We looked for a crystal among 12 crystals that contain tantalum whose mean nearest-neighbour distance is 2.1522 Å, with a tolerance of 0.0300 Å. Each candidate was calculated in turn with PBEsol in the unnamed code. To guide the search, the table shows the known mean atomic mass of each candidate.

```
candidate           mean atomic mass (u)
K2TaNbO6 (Fm-3m)                   44.80
K2TaNbO6 (Cm)                      44.80
Li2TaNbO6 (R3)                     38.37
TaRh (P4/nmm)                     141.93
TaMoN2 (P-6m2)                     76.23
Ta5NbN6 (P-62m)                    90.14
TiTaMo2Si4 (Pmm2)                  66.63
TaSi4C5 (P3m1)                     35.33
Ba3TiTa2O9 (P-3m1)                 64.38
TaNb3CN3 (P3m1)                    64.21
Ta2O5 (Pbam)                       63.13
TaNi (P4/nmm)                     119.82
```

Previous results for crystals that contain tantalum suggest that the mean atomic mass and the mean nearest-neighbour distance tend to rise together: a higher mean atomic mass mostly means a larger mean nearest-neighbour distance. We let this guide our choice.

The first candidate is TaMoN2, and its mean nearest-neighbour distance comes out as 2.1908 Å. Since this is too high, the next candidate should have a lower mean atomic mass. We chose TiTaMo2Si4 (66.63 u) and got 2.5520 Å. With TiTaMo2Si4 the value moved the wrong way, even though the rule of thumb said otherwise. The mean atomic mass alone does not settle it, so we went on. Being too high, this pointed to a crystal with a lower mean atomic mass. The choice was TaSi4C5, with 35.33 u, and it gave 1.9113 Å. This is too low, so next we tried a crystal with a higher mean atomic mass: Ba3TiTa2O9, whose mean atomic mass is 64.38 u. It gives 2.1770 Å. So this is the crystal we were looking for.